Which pressure brings ZrTi2GeO8 (Cm) to the wanted minimum direct gap?

This report tracks a search: we vary the pressure for ZrTi2GeO8 (Cm) until its minimum direct gap reaches 3.349 eV within 0.006 eV, calculating with r2SCAN in GPAW 26.7.0. We restrict the search to 0, 2.5, 5 and 10 GPa, since the setup allows runs at these settings only.

The first run, at 5 GPa, gives 3.416 eV.

This is too high, and one run does not show which way to go, so we make a second run at 0 GPa. It gives 3.346 eV.

This lies within the tolerance, and the search closes after two runs.